The question here is which biaxial strain in the (11-20) plane brings the density of SiGe6Sn (R3m) to 4.991 g/cm³ within 0.010 g/cm³, and we address it with PBEsol in VASP 6.6.1. Only the settings -1, 0, +1 and +2 % were available for the calculations, and any answer must be drawn from them.

The first run, at +2 %, gives 4.919 g/cm³. The value so far was too low. Because stretching a crystal usually lowers its density, the next run used 0 %, which gave 5.066 g/cm³.

From the last two runs, a linear estimate puts the target at roughly +1.0 %. At +1 %, the closest setting available, the result is 4.992 g/cm³. That is close enough to the target of 4.991 g/cm³, and the search is complete after three runs.